For Hf3NbN4 (C2/m), the biaxial strain in the (010) plane is adjusted until the density comes to 11.98 g/cm³, within 0.04 g/cm³. The density is calculated with PET-OMat-S in UPET. Runs are available only at -2.4, -1.2, 0, +1.2 and +2.4 %.

The first run, at 0 %, gives 12.32 g/cm³.
The last result was too high. The next setting was chosen on the side indicated by a known effect. That effect is that stretching a crystal usually lowers its density. With +1.2 %, the value is 12.14 g/cm³.
From a straight line through the last two runs, the target lies at about +2.3 %. At +2.4 %, the nearest setting, the result is 11.96 g/cm³.
No further runs are needed. The tolerance is met.